A search among crystals of space group P2/m for a chosen maximum zone-centre phonon frequency without LO shift

Among 12 crystals of space group P2/m, which one has a maximum zone-centre phonon frequency without LO shift of 311.3 cm⁻¹ to within 20.0 cm⁻¹? We calculate the maximum zone-centre phonon frequency without LO shift with PET-MAD-S 1.6 in UPET, taking one candidate at a time. Earlier calculations provide the volume per atom of every candidate. These values are collected in the following table.

| candidate | volume per atom (Å³) |
|---|---|
| AlSbP2Br2 | 24.060 |
| Sc5GaN6 | 11.002 |
| AgAuPt2 | 16.189 |
| Nb6CN5 | 10.956 |
| Al3SbAs2 | 20.099 |
| V6CN5 | 8.682 |
| Zr2TiMoN4 | 10.908 |
| AlAgB4C4 | 9.600 |
| MgNbMo2 | 16.751 |
| TiTaNb2C4 | 10.954 |
| Co2NiPbO4 | 10.837 |
| Na2LiSb3S6 | 20.853 |

We know from earlier results that, within crystals of space group P2/m, a larger volume per atom usually comes with a lower maximum zone-centre phonon frequency without LO shift, and we let this guide the choice. The first candidate is Nb6CN5. Its maximum zone-centre phonon frequency without LO shift is 721.6 cm⁻¹. This is too high, so the next candidate should have a larger volume per atom. We take Al3SbAs2, with a volume per atom of 20.099 Å³, and obtain 309.9 cm⁻¹. This crystal therefore meets the target of 311.3 cm⁻¹ within the tolerance, and the search ends after two runs.